# Finding the share of Pd replaced by Ni that gives Ti2TaPd3Ge3 (Amm2) the wanted formation energy

At which share of Pd replaced by Ni does the formation energy of Ti2TaPd3Ge3 (Amm2) come to −0.538 eV/atom, within 0.001 eV/atom? Calculations with PBE in CP2K answer this. Keep in mind that calculations are possible at 0, 33.3, 66.7 and 100 % only.

The first run, at 100 %, gives −0.522 eV/atom. Since the starting setting was an extreme one and its result came out too high, the search can only move in one direction. Trying 66.7 % gives −0.528 eV/atom. From a linear estimate based on the last two runs, the target lies near 11 %. The closest setting we can use is 0 %, giving −0.550 eV/atom. Next, a linear estimate from the last two runs gives about 36 %, so the run is made at 33.3 %. It gives −0.538 eV/atom. That is close enough to −0.538 eV/atom to lie within the tolerance, so the search stops after four runs.